The task is to identify which of 10 crystals that contain iron has a net spin moment per atom within 0.05 μB of 1.12 μB, calculating the net spin moment per atom with r2SCAN in VASP 6.6.1 for one candidate at a time. The geometries come from a prior relaxation with PBE.

Earlier calculations give the density of states near the Fermi level of each candidate, listed below.

```
candidate   structure  DOS within 0.2 eV of the Fermi level (states/eV per atom)
FeGe           P6/mmm                                                        0.5
FeSbAsS        P4/nmm                                                        0.4
Fe4CoNi4Pt         Pm                                                        0.7
FeCo2          I4/mmm                                                        0.7
GaFe3Bi          R-3m                                                        0.5
Fe4As           P-43m                                                        0.9
TiFeO3            R-3                                                        0.2
Ga2Fe3Ag3        Pmmm                                                        0.7
CaFeO2         P4/mmm                                                        0.3
FeCo3           P-3m1                                                        0.9
```

Earlier results for crystals that contain iron show that those with a higher density of states near the Fermi level mostly have a larger net spin moment per atom. This guides the choice of candidates.

1. For TiFeO3, the first candidate, the net spin moment per atom comes out at 0.80 μB.
2. Below target, so the search moves to CaFeO2, with a higher density of states near the Fermi level (0.3 states/eV per atom), and obtains 0.89 μB.
3. That is too low, so a crystal with a higher density of states near the Fermi level comes next: FeSbAsS, with a density of states near the Fermi level of 0.4 states/eV per atom. It gives 0.63 μB.
4. The result for FeSbAsS moved away from the target, against the rule of thumb, so the density of states near the Fermi level is not all that counts. The search continues. Since the value is below the target, the next candidate has a higher density of states near the Fermi level: Fe4CoNi4Pt at 0.7 states/eV per atom, giving 1.65 μB.
5. Since the value is above the target, the next candidate has a lower density of states near the Fermi level: FeGe at 0.5 states/eV per atom, giving 1.09 μB.

This crystal meets the target of 1.12 μB, and the search stops here.